To find a crystal with an ionisation energy of 5.5 eV, within 0.1 eV, among 11 films with (100) faces, we calculate the ionisation energy of the candidates one by one, with PBE+D3(BJ) in Quantum ESPRESSO. Before these calculations, the structures had been relaxed with a different method, PBE. Earlier calculations give the band gap of each candidate, as listed below.

| candidate | crystal structure | film | band gap (eV) |
|---|---|---|---|
| Si2SO3(100) | – | 8 Å, S at the surface | 0.7 |
| LaClO(100) | P4/nmm | 4.1 Å | 4.7 |
| GeSnO4(100) | Pmn2_1 | 9.3 Å | 0.4 |
| SiO2(100) | – | 8 Å, O at the surface | 4.6 |
| AlB2N3(100) | I-4m2 | 8.2 Å | 1.6 |
| ZnGeN2(100) | Pna2_1 | 13.8 Å | 1.0 |
| In3AsP2(100) | I-4m2 | 6.4 Å | 0.6 |
| ZnSnO3(100) | C2/m | 19.0 Å | 0.6 |
| GeO2(100) | rutile | 6.7 Å | 2.2 |
| ZnCd2S3(100) | I-4m2 | 8.1 Å | 1.8 |
| SiGeO4(100) | P-42_1m | 8.7 Å | 2.8 |

Among films with (100) faces, a larger band gap has mostly gone with a higher ionisation energy in earlier results. We use this to decide which candidate to try. For Si2SO3(100), the first candidate, the ionisation energy is 4.4 eV. We are below the target, so we move to a larger band gap and take ZnCd2S3(100) (1.8 eV). The result is 6.0 eV. Treating the last two results as lying on a straight line, we expect the target near a band gap of 1.5 eV. We take AlB2N3(100), whose band gap of 1.6 eV is closest, and get 5.4 eV. So this is the crystal in question, and no further candidates need to be checked.